# A screen of crystals of space group C2/m that contain oxygen by shear modulus

Which of 13 crystals of space group C2/m that contain oxygen has a shear modulus of 89.7 GPa, within 3.0 GPa? The shear modulus is calculated for one candidate at a time, with MACE-MPA-0 in MACE 0.3.16. Below, the volume per atom of each candidate is given as found in earlier calculations.

```
candidate	volume per atom (Å³)
AlGa2Ag3O6	12.191
Li2AlGaO4	8.711
Zr3Nb2O10	11.077
YInCu2O4	15.187
AlGa2Cu3O6	11.073
SrRuO3	13.239
HfTi2NbO8	11.684
Mg4ZnO5	9.738
Li4MgPbO4	12.146
Mg3Zn2O5	9.862
BaAu2PbO4	20.105
YAlSi2O7	11.341
AlGaCu2O4	10.895
```

For crystals of space group C2/m that contain oxygen, earlier results suggest that the volume per atom and the shear modulus tend to move in opposite directions. Candidates with a larger volume per atom are therefore expected to have a lower shear modulus.

We start with SrRuO3, which gives 16.5 GPa. The value falls short of the target, so the next choice is Li2AlGaO4, whose volume per atom is smaller at 8.711 Å³. Its result is 91.6 GPa. This crystal is the one that was looked for, and the search ends here.